Target: a volume per atom of 15.83 Å³ for Ba2IrO4 (I4/mmm), within 0.04 Å³. Variable: biaxial strain in the (001) plane. Method: PET-OMat-S in UPET. The set of possible settings is fixed. It consists of -2, -1, 0, +1 and +2 %.

Start at 0 %. Result: 15.91 Å³. Because stretching a crystal usually gives it more volume and the current value is too high, the next setting to try is −1 %. This yields 15.70 Å³. Neighbouring settings −1 % and 0 % bracket the target 15.83 Å³. Both results miss the tolerance. So no available setting works. The nearest result belongs to 0 %: 15.91 Å³. Interpolating linearly gives about −0.4 %.